In this exercise we look among 9 crystals that contain lithium for one with a formation energy of −2.452 eV/atom, within 0.090 eV/atom. The formation energy is calculated for one candidate at a time with PBEsol in VASP. Before starting, we gather the mean nearest-neighbour distance of each candidate from earlier calculations in the following table.

```
candidate           mean nearest-neighbour distance (Å)
RbLiTa2O6 (P4/mmm)                                 2.15
Li2AlRhO4 (P-3m1)                                  1.82
Li2GaNi3 (R-3m)                                    2.50
Li3VO4 (I-42m)                                     1.81
Li2FeCoO4 (C2/m)                                   1.95
Li2Be2SbAs (P-6m2)                                 2.49
LiAuAsCl (Pmmn)                                    2.48
LiLa2Ag3 (R-3m)                                    2.92
Li3WF6 (Fm-3m)                                     2.10
```

For crystals that contain lithium, earlier results suggest that a larger mean nearest-neighbour distance mostly goes with a higher formation energy. This trend helps us decide which candidate to try next. Our first choice is Li2FeCoO4. Its formation energy is −1.617 eV/atom. Since we are above the target, the next candidate should have a smaller mean nearest-neighbour distance. We choose Li3VO4, whose mean nearest-neighbour distance is 1.81 Å, and get −2.417 eV/atom. That makes this crystal the one sought, and no further candidates need to be checked.